# Matching a required band gap within crystals that contain gallium

Which of 16 crystals that contain gallium has a band gap of 2.0 eV, within 0.1 eV? The band gap is calculated with PBEsol in GPAW, one candidate at a time. Structures were relaxed beforehand with PBE. The following table gives the known mean atomic mass of each candidate.

```
candidate    structure  mean atomic mass (u)
Al2GaInN4           Cm                    37
Al3GaO6             R3                    25
Al2Ga2P3N           Pm                    38
Sc2GaN3           P3m1                    34
MnGaNiPt         F-43m                    95
Ga2CoO4         spinel                    37
Al8GaInSb10         Cm                    81
AlGa2InSb4          Pm                    96
Ga5SbP4           Imm2                    59
GaInSbN           Pmm2                    80
GaAuAsP            R3m                    93
Al2Ga3In3P8         C2                    53
AlGa4Sb3AsP         P1                    78
GaCo2As           P2_1                    66
AlGa3O6             Cm                    33
GaInSb2           Ima2                   107
```

For crystals that contain gallium, earlier results link a higher mean atomic mass to a smaller band gap in most cases. The choice follows this rule. For Al2Ga2P3N, the first candidate, the band gap is 0.0 eV. The value lies below the target, so AlGa3O6 is chosen for its lower mean atomic mass, 33 u. It yields 2.4 eV. Following a linear estimate, the target should lie at a mean atomic mass of about 34 u. No remaining crystal is closer to this than Sc2GaN3, at 34 u. Its result is 2.0 eV. The target of 2.0 eV is met by Sc2GaN3, at 2.0 eV, after three runs.